### Finding the biaxial strain in the (001) plane that gives NbSiAs (P4/nmm) the wanted density

We want to find the biaxial strain in the (001) plane at which NbSiAs (P4/nmm) has a density of 7.048 g/cm³, within 0.020 g/cm³. The runs are done with PBEsol in VASP. Keep in mind that calculations are available only at -2, -1, 0, +1 and +2 %, so the answer has to be one of these settings.

At 0 %, the first calculation yields 6.842 g/cm³. So far the result is too low. Recall that stretching a crystal usually lowers its density. Following that, we try -2 % next and obtain 7.049 g/cm³. This is within the tolerance, so the search stops here.